Which of 11 crystals that contain silicon has a minimum direct gap of 1.821 eV, within 0.100 eV? The minimum direct gap is calculated with PBEsol in VASP, one candidate at a time.

The following values of formation energy for the candidates come from earlier calculations.

| candidate | formation energy (eV/atom) |
|---|---|
| ZnAu2SiSe2S2 (C2) | −0.2760 |
| Na2CdSiS4 (I-42m) | −0.8757 |
| ZrSi3O8 (C2/m) | −2.8533 |
| Zr3SiO8 (P-43m) | −3.3774 |
| ZrHfSi2O8 (P422) | −3.1789 |
| Y2SiGeO7 (Cm) | −3.0220 |
| HfIn4Si2GeO14 (Cm) | −2.2378 |
| SiGe2PbO8 (Cmm2) | −1.7143 |
| SiSn3O8 (Pmmm) | −1.8926 |
| YAlSi2O7 (C2) | −3.1424 |
| Li4Mg2SiGeO8 (Pm) | −2.4710 |

Among crystals that contain silicon, a higher formation energy mostly goes with a smaller minimum direct gap, according to earlier results. The choice of candidate follows this.

1. The first candidate is ZrSi3O8, and its minimum direct gap comes out as 3.008 eV.
2. The result is too high. Next is SiSn3O8, whose formation energy is higher at −1.8926 eV/atom, and it gives 1.067 eV.
3. A linear estimate puts the target near a formation energy of −2.2658 eV/atom, so HfIn4Si2GeO14, the nearest remaining at −2.2378 eV/atom, comes next. The result is 2.502 eV.

After three runs, the search ends without a match. The results and the search rule point to a formation energy between −2.2378 eV/atom and −1.8926 eV/atom, and none of the remaining untried candidates lies in that range. The closest was HfIn4Si2GeO14, with 2.502 eV.